The aim is to find the biaxial strain in its plane at which HfSn3Se6S2 (single layer) has a minimum direct gap of 0.300 eV, within 0.005 eV. Each run is a PBE calculation in SIESTA 5.4.2. Before these calculations, the structures had been relaxed with PBEsol. Runs can only be done at -1.5, -0.75, 0, +0.75 and +1.5 %.

The first setting is +1.5 %, and it gives 0.349 eV. The first run used a setting at one end of the range, and its result was too high. Only settings on one side of it remain. The next run uses +0.75 % and gives 0.323 eV. By a linear estimate from the last two runs, the target lies at about +0.09 %. The next run uses the nearest setting, 0 %, and gives 0.299 eV. That lies within the tolerance around the target of 0.300 eV. The search stops here.

For reference, the runs described so far are listed below in their original order.

| strain (%) | minimum direct gap (eV) |
|---|---|
| 1.5 | 0.349 |
| 0.75 | 0.323 |
| 0 | 0.299 |